Biaxial strain in the (001) plane required for a given minimum direct gap of CsF (rock salt)

The question is which biaxial strain in the (001) plane brings the minimum direct gap of CsF (rock salt) to 5.559 eV, within 0.009 eV. It is answered by PBEsol calculations carried out with VASP. Runs are available at -3, -2, -1 and 0 % and at no intermediate or further settings.

Starting at -2 %, the calculated value is 5.492 eV. Because the value is too low and one point does not give the direction, the next run is at -3 %. The result is 5.428 eV. A linear estimate from the last two results gives about -1.0 %. The closest setting that can be used is -1 %, and it gives 5.553 eV. Since this is close enough to 5.559 eV, the search is complete.

For reference, the runs described above are collected in the table below in the order in which they were made.

| strain (%) | minimum direct gap (eV) |
|---|---|
| -2 | 5.492 |
| -3 | 5.428 |
| -1 | 5.553 |